At what share of As replaced by Sb does the volume per atom of AlInAsP (P3m1) reach 26.723 Å³, to within 0.100 Å³? Calculations with PBE in GPAW answer the question. Any answer has to come from a short list, since runs are available at 0, 33.3, 66.7 and 100 % and nowhere in between.

The first run, at 100 %, gives 27.816 Å³.

The search began at an extreme setting, and the result came out too high. That leaves settings on one side only. Trying 33.3 % next gives 25.763 Å³.

A linear estimate from the last two runs points to roughly 64 %, so the next run is at 66.7 %, the nearest available, giving 26.766 Å³.

Close enough to the target of 26.723 Å³, that result ends the search.